Using GPAW with PBEsol, we searched for the biaxial strain in the (0001) plane that brought the mean nearest-neighbour distance of LiC6 (P6/mmm) to 1.52 Å, within a tolerance of 0.01 Å. Only the settings -3, -1.5, 0, +1.5 and +3 % were available for the calculations.

The starting point was 0 %, with a result of 1.56 Å. The next step followed from the fact that stretching a crystal usually moves its atoms apart. Given that the value so far was too high, −3 % was evaluated and produced 1.52 Å. The target of 1.52 Å was thus met within the tolerance, and no further runs were made.